The question: which of 11 crystals of space group Pm has a band gap of 1.01 eV, within 0.20 eV? The band gap is calculated with HSE06@PBE in GPAW, one candidate at a time. Structure relaxation was done separately, with PBE.

The table gives the known mean atomic mass of each candidate:

```
candidate,mean atomic mass (u)
MgGeO2,32.23
MgCd3SeS3,67.09
Ca2ZnCdO4,40.24
Ga2In2SeS3,68.03
Ca4Se3SO12,31.06
CsRbP2H4O8,25.77
Ga2BP3,40.53
SiGeSnN4,39.35
Na2SbH2I,49.44
Ga2In4AsP5,69.04
MgZn3O4,35.56
```

Among crystals of space group Pm, a higher mean atomic mass mostly goes with a smaller band gap. Earlier results show this. It guides which candidate to try next.

We calculate Ga2BP3 first. Its band gap is 1.48 eV. We are above the target. We pick a crystal with a higher mean atomic mass. That is Na2SbH2I, with 49.44 u, and it gives 1.09 eV. This crystal is the one sought. The search took two runs.